## Crystals that contain boron: selection by minimum direct gap

The task is to find which of 9 crystals that contain boron has a minimum direct gap of 1.042 eV, within 0.060 eV. Single-candidate runs with r2SCAN in GPAW are used.

Table: mean nearest-neighbour distance of the candidates, from earlier calculations.

```
candidate   structure  mean nearest-neighbour distance (Å)
B3As2P           Imm2                                 2.00
B2SbAs          P-4m2                                 2.15
InBP2             R3m                                 2.13
MgB2C2           Pnnm                                 1.72
AlGa2BAs4          Cm                                 2.27
Al2GaBAs4        Pmm2                                 2.35
AlB2AsP2         P3m1                                 2.07
B4Sb3As         I-42m                                 2.16
ScAl2B5As8         Cm                                 2.18
```

In earlier results for crystals that contain boron, mean nearest-neighbour distance and minimum direct gap mostly move in opposite directions, with a larger mean nearest-neighbour distance corresponding to a smaller minimum direct gap. Candidates are chosen accordingly. First, MgB2C2 is calculated, giving 2.072 eV. Since the result exceeds the target, the search turns to AlB2AsP2, whose mean nearest-neighbour distance is larger, at 2.07 Å. Its result is 1.760 eV. Above target, so the next choice is Al2GaBAs4, with a larger mean nearest-neighbour distance of 2.35 Å. It yields 1.074 eV. This meets the target within the tolerance, and the search among the crystals ends here.